### Biaxial strain in its plane as a means of setting the density of states near the Fermi level of TaS2 (single layer)

The aim is to identify the biaxial strain in its plane for which TaS2 (single layer) exhibits a density of states near the Fermi level of 0.51 states/eV per atom within 0.01 states/eV per atom. The calculations employ PBE as implemented in Quantum ESPRESSO. Runs could be performed exclusively at 0, +0.8, +1.6 and +3.2 %, and no intermediate settings were considered.

An initial calculation at +3.2 % yields 0.61 states/eV per atom. A result that is too high at the outermost setting leaves only one direction open. The subsequent run therefore used +1.6 %, for which the value was 0.56 states/eV per atom. A linear estimate from the last two runs gives about 0.00 %. The nearest setting that can be used is 0 %, yielding 0.51 states/eV per atom. The value thus meets the target of 0.51 states/eV per atom within the stated tolerance, and the search ends here after three runs.